# Which of the crystals that contain zinc meets a target elastic constant C11

Here we search 11 crystals that contain zinc for an elastic constant C11 of 177 GPa, to within 7 GPa. Each candidate is calculated in turn with rigid-ion Morse, using LAMMPS 22 Jul 2025.

For every candidate, earlier calculations provide the volume per atom, listed below.

\begin{tabular}{lr}
\hline
candidate & volume per atom (Å³) \\
\hline
Mg4ZnO5 (R-3m) & 9.43 \\
CaZn2O3 (P3m1) & 13.75 \\
Ca3Zn2O5 (R-3m) & 11.73 \\
MgZnGeSnO6 (R3) & 10.56 \\
MgZn2O3 (P3m1) & 11.80 \\
Mg3Zn2O5 (R-3m) & 9.33 \\
Mg2Zn3O5 (R3m) & 11.83 \\
ZnSiO3 (R32) & 8.95 \\
ZnSnO3 (R-3) & 11.22 \\
Ca4ZnO5 (I4/m) & 12.78 \\
ZnGeO3 (R-3) & 9.73 \\
\hline
\end{tabular}

Previous results for crystals that contain zinc point to a simple pattern. Where the volume per atom is larger, the elastic constant C11 is mostly lower, and the search follows that. Candidate one is ZnGeO3, and it gives 388 GPa. The result is above the target. Moving to a larger volume per atom, we try Ca4ZnO5 (I4/m) (12.78 Å³), which gives 246 GPa. Too high, so the next pick has a larger volume per atom. That is CaZn2O3, at 13.75 Å³, and it comes out at 132 GPa. The search ends without a match. Based on the results so far and the rule guiding the search, the wanted crystal should have a volume per atom between 12.78 Å³ and 13.75 Å³, but none of the untried candidates falls in that range. The closest result was CaZn2O3's, at 132 GPa. This took three runs in total.